Which of the crystals of space group R3m that contain phosphorus has the shear modulus we want

We have 12 crystals of space group R3m that contain phosphorus and want the one whose shear modulus is 17.39 GPa, within 0.70 GPa. Each candidate gets its own SevenNet-0 calculation in SevenNet, one after another. From earlier calculations we already know the formation energy of each candidate, which is listed here:

| candidate | formation energy (eV/atom) |
|---|---|
| Al5AsP2N2 | −0.6049 |
| In7As6P | −0.2236 |
| LaLuPCl | −1.6882 |
| In4Sb2AsP | −0.1381 |
| Ga7Sb2P5 | −0.2977 |
| Ga5SbP2N2 | −0.0933 |
| Ga3InSb2P2 | −0.1963 |
| GaIn6P7 | −0.2314 |
| GaIn4AsP4 | −0.2365 |
| B8AsP3N4 | −0.2488 |
| Al2GaIn2P5 | −0.4038 |
| Hf2PC | −0.5642 |

Among earlier results for crystals of space group R3m that contain phosphorus, those with a higher formation energy mostly have a lower shear modulus, so that is what guides the choice here. The first calculation is for Ga7Sb2P5, and the result is 23.22 GPa. The result is too high, so a crystal with a higher formation energy comes next: In4Sb2AsP, with a formation energy of −0.1381 eV/atom. It gives 12.38 GPa. Following a straight line through the last two results lands at a formation energy near −0.2119 eV/atom. In7As6P, at −0.2236 eV/atom, is the nearest remaining match, and it gives 17.45 GPa. This is the one we wanted, and the search ends after three runs.